### Finding the shear strain between [001] and [010] at which Zn2SiGeN4 (P2_1) reaches a target effective hole mass

The question: at which shear strain between [001] and [010] does the effective hole mass of Zn2SiGeN4 (P2_1) reach 0.68 mₑ, within 0.01 mₑ? We answer it with PBEsol calculations in VASP 6.6.1. Runs are possible only at 0, +2.25, +4.5 and +6.75 %.

We start at 0 %. The result is 0.78 mₑ. The first run used the setting at one end of the range, and its value came out too high. Only settings on one side remain, so +4.5 % is next. It gives 0.71 mₑ.

From the last two runs, a linear estimate gives about +6.4 %. The closest setting we can use is +6.75 %. This gives 0.68 mₑ. This meets the target of 0.68 mₑ. The search took three runs.

The table sums up the runs. The rows follow the order of calculation.

\begin{tabular}{lr}
\hline
strain (\%) & hole mass (mₑ) \\
\hline
0 & 0.78 \\
4.5 & 0.71 \\
6.75 & 0.68 \\
\hline
\end{tabular}